Finding a crystal with a set elastic constant C13 among crystals that contain tellurium

Search over 10 crystals that contain tellurium for an elastic constant C13 of 55 GPa, to within 1 GPa. Calculations: PBEsol+D3(BJ) in SIESTA 5.4.2, one crystal at a time. Volume per atom for each candidate, from earlier calculations:

| candidate | structure | volume per atom (Å³) |
|---|---|---|
| GaInTe2 | R3m | 30.810 |
| Zn2HgTe2Se | I-4m2 | 28.009 |
| HgTe | wurtzite | 33.779 |
| MgCdTe2 | P-4m2 | 33.143 |
| Mg2HgTe2Se | I-4m2 | 30.798 |
| CdTe | wurtzite | 33.226 |
| Zn5Te2S3 | I-4m2 | 22.412 |
| ZnTe | wurtzite | 27.842 |
| Cd2HgTe3 | P3m1 | 32.669 |
| Mg4CdTeS4 | R3m | 24.454 |

Within crystals that contain tellurium, earlier results suggest that a larger volume per atom mostly means a lower elastic constant C13. Candidates picked with that in mind.

Began with GaInTe2 and got 24 GPa.

The value is too low, so the next pick has a smaller volume per atom. Zn5Te2S3, with 22.412 Å³, gives 55 GPa.

This crystal meets the target of 55 GPa. Search ended after two runs.